The question is at which strain along [100] under uniaxial stress the volume per atom of Ga3In3Se4S2 (Cm) comes to 26.36 Å³, within 0.03 Å³. It was answered by calculations with SevenNet-0+D3(BJ) using SevenNet. Calculations can be performed only at the following settings: -3, -2, -1 and 0 %.

The search was begun at −3 %, where 25.83 Å³ was obtained.

Because stretching a crystal usually gives it more volume, a value that is too low indicates on which side the next setting should lie. Accordingly, −1 % was tried, with a result of 26.18 Å³.

According to a straight line through the two latest results, the target lies at about 0.0 %. At 0 %, the nearest possible setting, 26.36 Å³ was obtained.

The target of 26.36 Å³ was thus met within the tolerance, and no further runs were made.

A complete list of the runs, arranged in order of execution, is given in the following table.

| strain (%) | volume per atom (Å³) |
|---|---|
| −3 | 25.83 |
| −1 | 26.18 |
| 0 | 26.36 |